Among 12 crystals of space group P3m1, one with a volume per atom of 14.695 Å³ is sought. The tolerance is 0.800 Å³. Calculations run one by one with SevenNet and SevenNet-0.

The mean atomic mass of each candidate is already known. The table lists it.

```
candidate,mean atomic mass (u)
LaY,113.91
YBiO3,69.18
MgCd2SnO4,53.98
Zn2HgTe2Se,110.92
Ni3Pt2Si3Ge2,79.58
Mg4GeSnO8,29.75
Si3GeO8,23.74
Mn3Cu3Sb2As,74.88
RbLiSO,35.12
Al2Cu2Au3Sn2,112.15
Al6SbN5,29.47
AlGaInSb3,96.13
```

This search draws on earlier results for crystals of space group P3m1. In those, the volume per atom was mostly larger when the mean atomic mass was higher. The next candidate is chosen accordingly. For Al2Cu2Au3Sn2, the first candidate, the volume per atom is 18.843 Å³. This is above the target. The next candidate should have a lower mean atomic mass. The choice is Ni3Pt2Si3Ge2 (79.58 u), which gives 15.324 Å³. This result meets the target of 14.695 Å³. The search ends with this crystal.